## Selection by defect formation energy within a set of point defects in crystals that contain antimony

The goal is to find, among 11 point defects in crystals that contain antimony, a crystal with a defect formation energy of 1.942 eV. A deviation of 0.100 eV is accepted. The defect formation energy of each candidate is computed separately with PBEsol in GPAW 26.7.0.

Earlier calculations give the maximum shift of a host atom for every candidate. The following table lists them.

```
candidate,crystal structure,defect,max. shift of a host atom (Å)
BiSbTeSe2,–,"Se vacancy (next to 2 Bi and 1 Sb), sheet, cell of 19 atoms",0.167
LaPtSb,half-Heusler,"Sb vacancy, cell of 23 atoms",0.165
BiSb3Te2Se4,–,"Se vacancy (site 3 of 4), sheet, cell of 19 atoms",0.180
Al2SbAs,Cm,"Sb-on-Al antisite (site 4 of 6), cell of 24 atoms",0.771
Bi3SbTe4Se2,–,"Te-on-Bi antisite (site 2 of 3), sheet, cell of 20 atoms",0.123
GeSb2Te2Se2,R-3m,"Se-on-Te antisite, cell of 28 atoms",0.063
Al2In4SbAs5,Cm,"Sb-on-As antisite (site 4 of 5), cell of 36 atoms",0.150
Li6SbAs,R-3m,"Sb vacancy, cell of 31 atoms",0.227
Ga3Sb2As,I-4m2,"Ga vacancy (next to 4 Sb), cell of 29 atoms",0.427
InAu2Sn2Sb,P-4m2,"Sb vacancy, cell of 23 atoms",0.192
AlIn2SbP2,Imm2,"In-on-Al antisite, cell of 30 atoms",0.152
```

Within point defects in crystals that contain antimony, the maximum shifts of a host atom and defect formation energies from earlier results mostly rise together. A larger maximum shift of a host atom thus points to a higher defect formation energy. This guides which candidate is tried next. The first candidate is the Sb-on-As antisite in Al2In4SbAs5. Its defect formation energy comes out as 0.531 eV. The value is below the target. The next candidate needs a larger maximum shift of a host atom. The Ga vacancy in Ga3Sb2As has 0.427 Å and gives 1.938 eV. This is the crystal that was looked for. No further candidates need to be checked.